A target formation energy among crystals of space group C2/m

We look among 13 crystals of space group C2/m for one whose formation energy is -2.4793 eV/atom, to within 0.1000 eV/atom. Each candidate is calculated separately with PBEsol in VASP 6.6.1. Known mean nearest-neighbour distances of the candidates, from earlier calculations:

```
candidate  mean nearest-neighbour distance (Å)
MnSb4                                   2.5741
BaGeP2O8                                1.6680
PdRu                                    2.6112
BaCa3O4                                 2.3810
Al3InO6                                 1.8348
Au3SnBi2                                2.8559
Hg2Pb3Se5                               2.9068
TaPO5                                   1.5928
LaYSi2O7                                1.7578
TiGe3O8                                 1.8959
Pb10SeS9                                2.9425
Na7LiO8                                 1.9516
BiP6                                    2.3525
```

For crystals of space group C2/m, earlier results point one way: a larger mean nearest-neighbour distance mostly comes with a higher formation energy. The choice of candidate follows this.

Starting with BiP6, we get a formation energy of 0.1513 eV/atom. Since that is too high, we pick a crystal with a smaller mean nearest-neighbour distance, namely BaGeP2O8 at 1.6680 Å. It gives -2.4597 eV/atom. This is the crystal that was sought, with a value matching -2.4793 eV/atom.